Calculations with PBEsol in the unnamed code are run on 14 crystals of the Cu3Au type in turn. The aim is a density of 17.04 g/cm³. The tolerance is 0.50 g/cm³. The mean atomic mass of every candidate is already known and is listed below.

```json
[
  {"candidate": "TiSi3", "mean atomic mass (u)": 33.0},
  {"candidate": "Ba3Al", "mean atomic mass (u)": 109.7},
  {"candidate": "TaSi3", "mean atomic mass (u)": 66.3},
  {"candidate": "HfSi3", "mean atomic mass (u)": 65.7},
  {"candidate": "Fe3Pt", "mean atomic mass (u)": 90.7},
  {"candidate": "CrMo3", "mean atomic mass (u)": 85.0},
  {"candidate": "ZrSi3", "mean atomic mass (u)": 43.9},
  {"candidate": "SnPt3", "mean atomic mass (u)": 176.0},
  {"candidate": "LiAl3", "mean atomic mass (u)": 22.0},
  {"candidate": "Ni3Si", "mean atomic mass (u)": 51.0},
  {"candidate": "Ag3Au", "mean atomic mass (u)": 130.1},
  {"candidate": "CuAu3", "mean atomic mass (u)": 163.6},
  {"candidate": "AlNi3", "mean atomic mass (u)": 50.8},
  {"candidate": "In3Se", "mean atomic mass (u)": 105.9}
]
```

The choice of candidates is guided by earlier results for crystals of the Cu3Au type. In these, the density is mostly higher when the mean atomic mass is higher. Candidate one is TaSi3. It yields 7.68 g/cm³. The value falls short of the target. A crystal with a higher mean atomic mass is chosen next: CuAu3, at 163.6 u. It gives 17.32 g/cm³. This is the crystal the search was looking for. It was found after two runs.